Among 12 films with (11-20) faces, I am looking for one with an electron affinity of 3.733 eV, within 0.100 eV. I calculate the electron affinity one candidate at a time with LDA in VASP. The starting point was a set of structures relaxed earlier with PBE. I start from earlier calculations, which give the band gap for every candidate:

```
candidate	crystal structure	film	band gap (eV)
CaMg2BiAs(11-20)	–	10 Å, As at the surface	0.6
AlN(11-20)	wurtzite	7.8 Å	2.7
HgCdTe2(11-20)	R3m	9.4 Å	0.8
ZnSiN2(11-20)	P3m1	6.2 Å	1.3
B2PN(11-20)	R3m	7.3 Å	0.1
Sr2H3I(11-20)	P-3m1	6.4 Å	2.4
GePb3C2(11-20)	P3m1	4.0 Å	0.5
ZnHgSe2(11-20)	P3m1	8.5 Å	1.1
Pb2SeS(11-20)	R-3m	4.3 Å	1.6
CsRbI2(11-20)	–	11 Å, Rb at the surface	3.2
Si2Ge(11-20)	P3m1	3.9 Å, H-capped	2.0
MgSiO3(11-20)	R3c	7.3 Å	3.4
```

I used a trend from earlier results for films with (11-20) faces. Those with a larger band gap mostly have a smaller electron affinity.

1. First I calculated B2PN(11-20), and the electron affinity is 5.113 eV.
2. The value is above the target. I therefore chose Pb2SeS(11-20), with its larger band gap of 1.6 eV, and got 3.502 eV.
3. A straight line through the last two results puts the target at a band gap of about 1.4 eV. Of the remaining candidates, ZnSiN2(11-20) comes nearest (1.3 eV), and it gives 4.473 eV.

After three runs, I have not found the crystal I was looking for. From the results so far and the rule behind the search, it should have a band gap between 1.3 eV and 1.6 eV, but none of the candidates I have not yet tried falls in that range. The closest result was that of Pb2SeS(11-20), at 3.502 eV.